At which biaxial strain in the (0001) plane does the density of SiGe3Pb2 (P3m1) reach 6.022 g/cm³, within 0.010 g/cm³? We answer this with PBE calculations in GPAW 26.7.0. Calculations can be done at 0, +1, +2 and +3 % only, which sets the resolution of the answer.

Starting from 0 %, the calculation returns 6.258 g/cm³. The value so far is too high. Since stretching a crystal usually lowers its density, the next run moves to +2 %. It gives 6.096 g/cm³.

Drawing a straight line through the last two points gives about +2.9 %. The nearest setting we can use, +3 %, yields 6.019 g/cm³. That meets the target of 6.022 g/cm³ within the tolerance. The search ends after three runs.

The runs from this report are summarised below in the order they were made.

| strain (%) | density (g/cm³) |
|---|---|
| 0 | 6.258 |
| 2 | 6.096 |
| 3 | 6.019 |